We want the biaxial strain in the (010) plane at which the mean nearest-neighbour distance of Hf2MnAl2Mo (Amm2) comes to 2.690 Å, give or take 0.002 Å, and we are finding it with PET-OMat-S in UPET. Runs are only possible at -1, 0, +1 and +2 %.

Starting from +1 %, we get 2.703 Å. So far the result is too high. Since stretching a crystal usually moves its atoms apart, we moved to -1 % next, and that gave 2.668 Å. Drawing a straight line through the last two results puts the target near +0.3 %. We ran the closest available setting, 0 %, and got 2.689 Å. We are now within the tolerance of the target, so no further runs are needed. In total the search took three runs.